### Among point defects in crystals that contain tungsten, a crystal with the right change in volume per atom

Calculations with PET-MAD-S 1.6+D3(BJ) in UPET, one candidate at a time, are used to find which of 10 point defects in crystals that contain tungsten has a change in volume per atom of -0.66 %, allowing 0.07 %.

For every candidate, the distance to the site's neighbours is known from previous calculations, as the following table shows.

| candidate | crystal structure | defect | mean distance to neighbours (Å) |
|---|---|---|---|
| W2Se3S | P3m1 | 25% Bi | 2.912 |
| WMoO4 | P-6m2 | Cr-doped, +2% biaxial strain in the (0001) plane, cell of 24 atoms | 2.048 |
| W4Te3Se5 | P3m1 | 11.1% I | 2.753 |
| WTeSe | Cm | Nb-doped, cell of 24 atoms | 2.724 |
| WTeS | R3m | As-doped, cell of 36 atoms | 2.547 |
| W2TeS3 | P3m1 | P-doped, cell of 24 atoms | 2.435 |
| WMo3S8 | Pmm2 | As-doped, cell of 24 atoms | 2.549 |
| WMoTe2S2 | P3m1 | Se-doped, cell of 24 atoms | 2.546 |
| WMoSe2S2 | R3m | Cl-doped, cell of 24 atoms | 2.490 |
| WS2 | R3m | 14.3% V | 2.360 |

Among point defects in crystals that contain tungsten, the distance to the site's neighbours and the change in volume per atom tend to rise together in earlier results, so a larger distance to the site's neighbours points to a larger change in volume per atom. This helps decide where to look. For Se-doped WMoTe2S2, the first crystal tried, the result is 1.19 %. The value lies above the target. A smaller distance to the site's neighbours is needed, and WS2 with 14.3% V, with 2.360 Å, gives -0.69 %. This result is close enough to the target of -0.66 %, which makes this crystal the one sought.